# Finding the thickness of a hydrogen-capped film with (111) faces for a target electron affinity in Ge (diamond)

This search concerns Ge (diamond) and its electron affinity. The target is 3.970 eV, with a tolerance of 0.007 eV. The setting to vary is the thickness of a hydrogen-capped film with (111) faces, and the runs use PBEsol in SIESTA. The available settings are limited to 6.5, 9.8, 13.1 and 16.4 Å.

The first setting tried is 9.8 Å. The calculation gives 3.946 eV. This value is too low. One run does not show which way to go. A second run is therefore made at 6.5 Å. It gives 3.849 eV. That step led away from the target. The next setting, 13.1 Å, lies on the other side. It yields 3.974 eV. The search is complete. At 13.1 Å the result is 3.974 eV, close enough to 3.970 eV.